Which of 8 crystals with the wurtzite structure that contain selenium has a density of 5.62 g/cm³, within 0.09 g/cm³? The density is calculated for one candidate at a time, with PBE in VASP.

Each candidate's mean atomic mass is known beforehand, as listed below.

```
candidate  mean atomic mass (u)
ZnSe                         72
CdSe                         96
FeSe                         67
PbSe                        143
CrSe                         65
HgSe                        140
MnSe                         67
MgSe                         52
```

Earlier results for crystals with the wurtzite structure that contain selenium suggest a rule. A higher mean atomic mass mostly comes with a higher density. Candidates were chosen with this in mind.

The search begins with ZnSe, which gives 5.07 g/cm³. This is too low. A crystal with a higher mean atomic mass is next. This is CdSe, with a mean atomic mass of 96 u. It gives 5.32 g/cm³. This lies below the target. A higher mean atomic mass is needed. HgSe has 140 u and gives 7.52 g/cm³. Of the values computed in three runs, the one for CdSe (5.32 g/cm³) came closest. By those results and the search rule, the wanted crystal should have a mean atomic mass between 96 u and 140 u. No untried candidate falls there, so the search ends without a result.